**Finding a crystal with a given Debye temperature among crystals that contain molybdenum**

We had 11 crystals that contain molybdenum and wanted one with a Debye temperature of 418.54 K, give or take 10.00 K. Each candidate took its own r2SCAN calculation in VASP, one after the other. The table below gave the mean nearest-neighbour distance for every candidate, taken from earlier calculations.

\begin{tabular}{lr}
\hline
candidate & mean nearest-neighbour distance (Å) \\
\hline
TaMo3C4 (Pm-3m) & 2.1947 \\
MoO3 (ReO3 type) & 1.8944 \\
Ba2MnMoO6 (Fm-3m) & 2.1467 \\
MoSi2 (P6\_222) & 2.5558 \\
MoP (Pnma) & 2.4555 \\
WMo (Cmme) & 2.7356 \\
MoN2 (P6\_3/mmc) & 1.6174 \\
NbMoN2 (P-6m2) & 2.1844 \\
AgPtW3Mo3 (Pmmm) & 2.7973 \\
Ta4NbMo (C2/m) & 2.7847 \\
SrMoO3 (cubic perovskite) & 2.1533 \\
\hline
\end{tabular}

Among crystals that contain molybdenum, earlier results showed a larger mean nearest-neighbour distance mostly going with a lower Debye temperature, and that guided which candidate we picked.

The first candidate was MoN2, and its Debye temperature came out as 853.70 K.

To bring the value down, the next pick had a larger mean nearest-neighbour distance. It was MoSi2, whose mean nearest-neighbour distance was 2.5558 Å, and the result was 706.94 K.

The value was too high. Next came Ta4NbMo, a crystal with a larger mean nearest-neighbour distance (2.7847 Å), and it gave 277.81 K.

Joining the last two results with a straight line, we put the target at a mean nearest-neighbour distance of roughly 2.7096 Å. We took WMo, the closest one left at 2.7356 Å, and got 415.61 K.

That matched the target of 418.54 K, and the search ended after four runs.